At which biaxial strain in the (001) plane does the density of SrCaCo2O5 (Pmmm) come to 5.322 g/cm³, within 0.008 g/cm³? This is determined by calculations with PBEsol in Quantum ESPRESSO. The search is confined to -2.4, -1.6, -0.8 and 0 %, since runs are possible at these settings only.

Run 1 at 0 %: 5.215 g/cm³.

Status: the value is too low. It is known that stretching a crystal usually lowers its density. Setting −0.8 % lies on the side this indicates, and its result is 5.271 g/cm³.

Fitting a straight line to the last two results puts the target near −1.53 %. A run at −1.6 %, the nearest available setting, yields 5.327 g/cm³.

That meets the target of 5.322 g/cm³ within the set tolerance, so no further runs are needed.